Matching a wanted maximum zone-centre phonon frequency without LO shift within a set of crystals of three elements

Here we search 10 crystals of three elements for a maximum zone-centre phonon frequency without LO shift of 790.50 cm⁻¹, allowing 30.00 cm⁻¹. The calculations use PBEsol in VASP 6.6.1 and treat one candidate at a time.

The following table gives the bulk modulus for each candidate, as obtained in earlier calculations.

| candidate | bulk modulus (GPa) |
|---|---|
| TiSi5N8 (F-43m) | 286.14 |
| InAuSn2 (P4/mmm) | 69.35 |
| ZrTaC2 (P4/mmm) | 288.66 |
| Ca2ZnAg (Amm2) | 37.49 |
| B4PN3 (Pm) | 287.62 |
| MgGeO3 (R-3c) | 106.15 |
| LiZnCu2 (Heusler) | 96.62 |
| CdPbTe2 (Pmn2_1) | 14.96 |
| CaAg2S2 (P-3m1) | 70.85 |
| ZnAgSb (half-Heusler) | 77.41 |

The choice is guided by what earlier results show for crystals of three elements. Within this group, a higher bulk modulus mostly comes with a higher maximum zone-centre phonon frequency without LO shift.

We begin with TiSi5N8, which gives 983.03 cm⁻¹. We are above the target, and a crystal with a lower bulk modulus comes next: MgGeO3, at 106.15 GPa. Its result is 771.92 cm⁻¹. With this, the target of 790.50 cm⁻¹ is met, and the search among the crystals ends.